Search among 11 crystals of space group Immm that contain oxygen for a maximum lasting d-shell moment of 1.8 μB within 0.1 μB, calculating one candidate at a time with PBEsol+DMFT in w2dynamics. All structures had been relaxed with r2SCAN before these calculations. DMFT describes the paramagnet at 600 K.

The table gives the maximum instantaneous d-shell moment of each candidate, taken from earlier calculations.

```
candidate  max. instantaneous moment of a d shell (μB)
MoPb3O8                                           1.57
BaSrNi6O8                                         1.88
BaSrCu6O8                                         0.91
CuPb2O3                                           0.70
Sr2PdO3                                           0.82
Ba2CuO3                                           0.68
Ca2CuO3                                           0.91
Sr2FeO3                                           3.86
Sr3Ni2O5                                          1.85
Sr2CuO3                                           0.76
Mg2VO3                                            2.98
```

Earlier results for crystals of space group Immm that contain oxygen show that those with a larger maximum instantaneous d-shell moment mostly have a larger maximum lasting d-shell moment. This guides the choice.

The first candidate, Mg2VO3, gives 2.9 μB. To bring the result down, BaSrNi6O8 was tried, having a smaller maximum instantaneous d-shell moment of 1.88 μB. It gives 1.8 μB. It is within tolerance, so this is the crystal sought.